In this exercise, the biaxial strain in the (0001) plane is varied until the maximum zone-centre phonon frequency without LO shift of WMoSe4 (P-6m2) equals 355 cm⁻¹ within 1 cm⁻¹. The values are calculated with PET-OMAD-S+D3(BJ) using UPET 0.3.1. The search is restricted to the settings at which runs can be performed, namely 0, +0.75, +1.5 and +2.25 %.

A first calculation at 0 % gives a value of 358 cm⁻¹. The first run was made at the extreme setting, and the value obtained is too high. Only settings on one side remain, so +1.5 % is taken next. It gives 351 cm⁻¹. Drawing a straight line through the two most recent points, we expect the target at roughly +0.64 %. The closest setting we can use is +0.75 %. It gives 355 cm⁻¹. This value is close enough to 355 cm⁻¹, and the search is complete after three runs.